In this example we search 13 crystals of space group R3m for a mean nearest-neighbour distance of 1.950 Å, allowing 0.030 Å, and we calculate the mean nearest-neighbour distance of one candidate at a time with PET-MAD-S 1.6 in UPET. The table below lists the mean atomic mass of every candidate, which is known in advance.

| candidate | mean atomic mass (u) |
|---|---|
| Cu2AgSn | 88.42 |
| Rb3KZnP2 | 60.40 |
| GaBAs2 | 57.59 |
| Al3Ga2AsP4 | 41.92 |
| LiCuBrF | 42.35 |
| SrLi4TeC | 36.43 |
| Al2Ga3SbAs4 | 68.46 |
| InBN2 | 38.41 |
| Ga3In2Sb5 | 104.76 |
| Al2In3As5 | 77.30 |
| ZnPbSeS | 95.90 |
| Ga2SbP | 73.05 |
| TiGe2N4 | 35.59 |

Since earlier results for crystals of space group R3m mostly pair a higher mean atomic mass with a larger mean nearest-neighbour distance, we can use the mean atomic mass to steer the search among these candidates.

The search opens with ZnPbSeS, whose calculated mean nearest-neighbour distance is 2.521 Å. As the last result is too high, we pick Rb3KZnP2, whose mean atomic mass of 60.40 u is lower, and find 2.882 Å. Contrary to the rule of thumb, Rb3KZnP2 took us further from the target, which shows that the mean atomic mass does not decide everything. The search goes on. As the last result is too high, we pick TiGe2N4, whose mean atomic mass of 35.59 u is lower, and find 1.934 Å. With this result inside the tolerance, we have found the crystal we were looking for.